At which biaxial strain in the (001) plane does La2AlCo2As (P4mm) reach a density of 6.509 g/cm³, within 0.004 g/cm³? This is answered with PBE calculations in VASP. Only the settings 0, +0.5, +1 and +1.5 % are available for calculation.

The search starts at +1 %, which gives 6.482 g/cm³. The last result was too low. The relevant physical fact is that stretching a crystal usually lowers its density. Accordingly, +0.5 % was chosen next. This run gave 6.511 g/cm³. The deviation from 6.509 g/cm³ is within the tolerance. In total, the search took two runs.